Exercise: setting the mean nearest-neighbour distance of Co2NiIr (P4/mmm) by changing the pressure

We want to know at which pressure the mean nearest-neighbour distance of Co2NiIr (P4/mmm) comes to 2.522 Å, allowing 0.003 Å either way. PBE calculations in VASP 6.6.1 will tell us. The settings you can choose from are 0, 4, 8, 12 and 16 GPa, and nothing in between can be run.

At 4 GPa, the first calculation gives 2.506 Å. So far the value is too low. Since pressure usually brings the atoms closer together, the next run uses 0 GPa, which gives 2.523 Å. That is close enough to the target of 2.522 Å, and we stop after two runs. By interpolation, the setting for exactly 2.522 Å is about 0.24 GPa.